## A target electron affinity among films with (100) faces that contain oxygen

We want a crystal with an electron affinity of 5.16 eV, to within 0.10 eV, from a list of 12 films with (100) faces that contain oxygen. The calculations, with LDA in Quantum ESPRESSO, go one candidate at a time. Here is the band gap for each candidate, as found in earlier calculations.

| candidate | crystal structure | film | band gap (eV) |
|---|---|---|---|
| Sr2ZrTiO6(100) | I4/m | 8.3 Å | 3.02 |
| Hf3Sn2O10(100) | – | 9 Å, Sn at the surface | 0.48 |
| Li3AlGa2O6(100) | C2/m | 12.9 Å | 2.20 |
| InHO2(100) | Pmn2_1 | 6.5 Å | 1.88 |
| HfO2(100) | P4_2/nmc | 14.1 Å | 3.80 |
| Li2HfO3(100) | C2/m | 4.7 Å | 4.17 |
| TaAlO4(100) | I-4m2 | 3.8 Å | 4.20 |
| SiO2(100) | P4_12_12 | 7.4 Å | 5.62 |
| TiO2(100) | C2/m | 17.3 Å | 2.81 |
| Mg2ZnO3(100) | P2_1/m | 5.1 Å | 1.02 |
| Al2O3(100) | C2/m | 22.7 Å | 4.42 |
| HfTiO4(100) | I-4m2 | 3.9 Å | 3.73 |

In earlier results for films with (100) faces that contain oxygen, the band gap and the electron affinity have mostly moved in opposite directions, so that a larger band gap meant a smaller electron affinity. The search follows this trend.

We start with Li2HfO3(100). Its electron affinity is 1.95 eV. Since the value falls short, the search moves to Hf3Sn2O10(100), whose band gap of 0.48 eV is smaller. It gives 5.25 eV. This result is within the tolerance, and so this crystal is the answer to the search.